# Finding the pressure that gives TiAl3 (I4/mmm) a chosen Fermi velocity

Using LDA in CP2K 2026.2, we look for the pressure at which TiAl3 (I4/mmm) has a Fermi velocity of 4.801 ×10⁵ m/s, give or take 0.005 ×10⁵ m/s. The workflow can run calculations only at 0, 1.5, 3 and 6 GPa.

Our first setting is 0 GPa. The result is 4.772 ×10⁵ m/s.

The first run used the setting at one end of the available range, and its result was too low. That leaves only the settings on one side, so the workflow moves on to 1.5 GPa, which gives 4.798 ×10⁵ m/s.

The result is within the tolerance, which ends the search.